We want to find the pressure at which LaYO3 (P3m1) has a mean nearest-neighbour distance of 2.2931 Å, allowing a tolerance of 0.0020 Å. The calculations use PET-MAD-S 1.6 in UPET. The calculations are restricted to the following settings: 0, 2.5, 5, 7.5 and 10 GPa.

At 0 GPa, the starting point, the result is 2.3342 Å. With the value too high, the choice of the next setting follows from the fact that pressure usually brings the atoms closer together. Accordingly, 2.5 GPa is tried next, and it yields 2.3232 Å.

Based on a linear estimate through the last two runs, the target should lie at about 9.3 GPa. At 10 GPa, the nearest available setting, the result is 2.2936 Å. This is within the tolerance of the target, so the search ends here.